This section determines the biaxial strain in the (010) plane required for SbSBr (Pnma) to reach a volume per atom of 25.297 Å³ within 0.080 Å³. All runs were performed in VASP at the PBE+D3(BJ) level. No settings other than -2, -1, 0, +1 and +2 % are accessible in the calculations.

The first run, at 0 %, gave 26.052 Å³. Because stretching a crystal usually gives it more volume, a result that is too high indicates on which side the next setting lies. −1 % was therefore run, giving 25.657 Å³. From a straight line through the last two points, the target is expected at approximately −1.9 %, so the nearest available setting, −2 %, was used next, giving 25.282 Å³. The target of 25.297 Å³ is thereby met within the tolerance, and the search was stopped.